**Al3Ni2Ru (Cmmm): choosing the share of Ni replaced by Pt to reach a given mean nearest-neighbour distance**

At what share of Ni replaced by Pt does the mean nearest-neighbour distance of Al3Ni2Ru (Cmmm) come to 2.5851 Å, within 0.0080 Å? Calculations with r2SCAN in VASP 6.6.1 provide the answer. I could run the calculations only at the following settings: 0, 25, 50, 75 and 100 %.

I began at 75 %, which gave 2.5680 Å. As the result was below the target and its direction of change was not yet known, I tried 100 % next and obtained 2.6067 Å. The search ended without a match. The target of 2.5851 Å falls between the results for the neighbouring settings 75 % and 100 %, but both lie outside the tolerance. I report 75 % as the closest, at 2.5680 Å, and linear interpolation places the target near 86 %.